**Searching crystals with the Heusler structure for a target volume per atom**

The goal is a volume per atom of 11.8 Å³, within 0.3 Å³, among 13 crystals with the Heusler structure. Each candidate is calculated in turn, using TPSS in VASP.

For guidance, the known mean atomic mass of every candidate is listed here.

| candidate | mean atomic mass (u) |
|---|---|
| MnRh2Sn | 95 |
| VAlFe2 | 47 |
| NiAu2Sn | 143 |
| MnAg2Sn | 97 |
| AlGaCo2 | 54 |
| NiCu2Sn | 76 |
| MnAlNi2 | 50 |
| MnGaNi2 | 61 |
| MnNi2Sn | 73 |
| VBeFe2 | 43 |
| HfVFe2 | 85 |
| BeAlCo2 | 38 |
| MnGaPt2 | 129 |

Among crystals with the Heusler structure, a higher mean atomic mass has mostly gone with a larger volume per atom in earlier results, and the search uses this as a guide.

1. First up is NiAu2Sn: 16.8 Å³.
2. Above target, so we choose a lower mean atomic mass. NiCu2Sn (76 u) gives 13.5 Å³.
3. A straight line through the last two results puts the target at a mean atomic mass of about 41 u. Of the candidates left, VBeFe2 comes nearest with 43 u, and it gives 10.1 Å³.
4. The linear estimate from the last two results is a mean atomic mass of about 60 u. MnGaNi2, with 61 u, is nearest among those left and gives 11.8 Å³.

That matches the target of 11.8 Å³, and the search among crystals stops here.